This search looks for the strain along [001] under uniaxial stress at which Mo (bcc) reaches a uniaxial stress of -3.302 GPa, within 0.600 GPa. I ran the calculations with PET-MAD-S 1.6 in UPET. Calculations can be carried out at -2.4, -1.2, +1.2 and +2.4 % and at no other setting.

I began with a run at +1.2 %, which gave 2.926 GPa.

The last value was too high. Because more stretching needs more tensile stress, I chose -1.2 % for the next run, and it gave -3.130 GPa.

The result lies within the tolerance of the target, so no further runs are needed.